We look for the strain along [001] under uniaxial stress that gives Ta3NbO10 (Pmm2) a volume per atom of 12.88 Å³, within 0.01 Å³, using PBE calculations in VASP. The available runs cover 0, +1.5, +3 and +4.5 % and nothing in between.

A first run at +4.5 % returns 12.96 Å³. The value so far is too high. Since stretching a crystal usually gives it more volume, the next setting to try is +3 %, which gives 12.88 Å³. This lies close enough to the target to end the search.